The density of Nb4AlTe8 (F-43m) should come to 7.13 g/cm³, within 0.02 g/cm³. The question is which biaxial strain in the (111) plane achieves this. Runs with PBEsol in VASP are used to find out. Only -3, -1.5, 0, +1.5 and +3 % can be used. Other settings are not available for runs.

At -1.5 %, the first calculation gives 7.00 g/cm³. The value so far is too low. It is known that stretching a crystal usually lowers its density. The next setting is therefore -3 %. It gives 7.13 g/cm³. That is close enough to 7.13 g/cm³. No further runs are needed.